Search among crystals of space group Pm that contain selenium for a wanted density

The question was which of 12 crystals of space group Pm that contain selenium would give a density of 8.01 g/cm³, with a tolerance of 0.20 g/cm³. Candidates were calculated one after the other with rev-vdW-DF2 in VASP. The mean atomic mass of each candidate was already known and is listed below.

| candidate | mean atomic mass (u) |
|---|---|
| InSbSe | 105.18 |
| V3MoTe2Se6 | 81.48 |
| ReMo3TeSe2S5 | 76.66 |
| Zr2TeSeS2 | 75.52 |
| GeSn3Se4 | 93.08 |
| ZrPtSe2S2 | 84.73 |
| GeSnSe3S | 76.72 |
| Ge3PbTe2SeS | 98.92 |
| Sc2Ge2Sb2Te3Se5 | 89.74 |
| W3MoTe6Se2 | 130.92 |
| Re4TeSe4S3 | 107.04 |
| Al8Se7S | 50.04 |

The choice of the next candidate followed earlier results for crystals of space group Pm that contain selenium, in which a higher mean atomic mass was mostly accompanied by a higher density.

The search began with InSbSe. Its density was calculated as 5.22 g/cm³. The value fell short of the target, so the search turned to a crystal with a higher mean atomic mass, W3MoTe6Se2 at 130.92 u. The result was 8.86 g/cm³. With the result too high, we chose Re4TeSe4S3, whose mean atomic mass of 107.04 u was lower. Its calculation gave 8.78 g/cm³. The search ended without a match. From the results so far and the rule that guided the search, the wanted crystal was expected to have a mean atomic mass between 105.18 u and 107.04 u, but none of the untried candidates fell in that range. The closest result was that of Re4TeSe4S3, at 8.78 g/cm³.